Find the biaxial strain in the (0001) plane at which AlGa2InSe6 (R3) has a strain normal to the plane of 0.8 %, within 0.1 %. The runs use PET-MAD-S 1.6 in UPET. Runs are possible only at -1.6, -0.8, +0.8 and +1.6 %.

The first run, at -0.8 %, gives 0.6 %. With the value too low and given that a crystal that is stretched in a plane usually gets thinner across it, the search moves to -1.6 %. Result: 1.2 %. Result: no setting found. The neighbours -1.6 % and -0.8 % bracket 0.8 %, both outside the tolerance, and -0.8 % comes closer, at 0.6 %. Interpolating linearly, 0.8 % would be reached at about -1.07 %.